The aim is to identify, among 10 crystals that contain aluminium, one with an estimated Vickers hardness of 6.8 GPa within 0.1 GPa, and to this end the candidates are calculated one at a time with PET-MAD-S 1.6 in UPET 0.3.1.

For each of the candidates, the bulk modulus is known from previous calculations, as summarised in the table that follows.

```
candidate      structure  bulk modulus (GPa)
Al2In4SbAs3P2         P1                  60
AlIn5As5P             Pm                  59
Al5B2As5P2           R3m                  83
Al3GaSb4              Pm                  51
AlInAs2              R3m                  63
GaAlP2              P3m1                  81
AlGa2Sb3            P3m1                  50
Al3GaSb3P             Cm                  56
Al3AsP2             Imm2                  75
Al2Ga3InSb6           Cm                  48
```

For crystals that contain aluminium, earlier results indicate that a higher bulk modulus mostly comes with a higher estimated Vickers hardness. This relation is used to direct the search. The search opens with Al3GaSb4, for which the estimated Vickers hardness comes to 4.2 GPa. The result is too low, so a candidate with a higher bulk modulus is needed, and Al3AsP2, at 75 GPa, gives 6.8 GPa. It follows that this is the crystal being looked for, found after two runs.